A search among crystals with the cubic perovskite structure that contain chlorine for a given Young's modulus

This search goes through 8 crystals with the cubic perovskite structure that contain chlorine to find one with a Young's modulus of 55.69 GPa within 1.00 GPa. The calculations use PBEsol in VASP, one crystal at a time. Previous calculations have established the formation energy of each candidate. These values are collected here.

| candidate | formation energy (eV/atom) |
|---|---|
| CsZnCl3 | -1.50 |
| CsCdCl3 | -1.53 |
| CsPbCl3 | -1.54 |
| TaClF3 | -2.13 |
| CsSnCl3 | -1.49 |
| KPbCl3 | -1.43 |
| KHgCl3 | -1.14 |
| CsScCl3 | -2.00 |

For crystals with the cubic perovskite structure that contain chlorine, previous results indicate that the Young's modulus is mostly lower where the formation energy is higher. This trend is used to choose candidates. For CsSnCl3, the first crystal calculated, the result is 28.14 GPa. The result lies below the target. We therefore move to a lower formation energy and calculate CsPbCl3 (-1.54 eV/atom), which yields 26.57 GPa. The result for CsPbCl3 moved away from the target, against the rule of thumb. The formation energy is evidently not all that counts, and the search continues. Since the value is too low, the next candidate is CsScCl3, with a lower formation energy of -2.00 eV/atom. Its result is 54.87 GPa. The result for CsScCl3, 54.87 GPa, meets the target, so the search ends here.